Suppose we need the mean nearest-neighbour distance of Ni2Cu3AgSn2 (Amm2) to be 2.6163 Å, within 0.0050 Å. We find the biaxial strain in the (010) plane that achieves this by calculating with PBE in GPAW at one setting after another. Keep in mind that the search is limited to the settings -3, -1.5, 0, +1.5 and +3 %, because runs can only be carried out at these.

The first run, at 0 %, gives 2.6440 Å.

The result so far is too high. Since stretching a crystal usually moves its atoms apart, the next setting should lie on the side that corrects this, so we ran −3 %, which gave 2.6033 Å.

From a linear estimate based on the last two runs, about −2.0 % should reach the target. The closest setting available is −1.5 %, giving 2.6262 Å.

We were not able to reach the target within the tolerance. It lies between the results for −3 % and −1.5 %, two neighbouring settings, and no setting exists between them. The best we can report is −1.5 %, with 2.6262 Å. A linear estimate places the target of 2.6163 Å at about −2.1 %.